Search over isotropic strain for a chosen width of the top valence band of CdTe (zinc blende)

I looked for the isotropic strain that gives CdTe (zinc blende) a width of the top valence band of 1.84 eV, allowing 0.01 eV either way. The calculations use r2SCAN in the unnamed code. The available runs cover 0, +0.5, +1, +1.5, +2, +2.5 and +3 % and nothing in between.

The run at 0 % comes out at 2.09 eV. My first run used a setting at one end of the available range, and the value came out too high. That left only the settings on one side. I ran +1.5 % next, and it gave 1.91 eV. A linear estimate gives about +2.08 %. The nearest available setting is +2 %, and there the value is 1.86 eV. That moved toward the target without reaching it. Next is +2.5 %, further on, which gives 1.81 eV. No available setting hits the target of 1.84 eV within the tolerance. It lies between the results of +2 % and +2.5 %, which are next to each other. Of these two, +2 % comes closest, giving 1.86 eV. By a straight line between them, the target would be reached at about +2.20 %.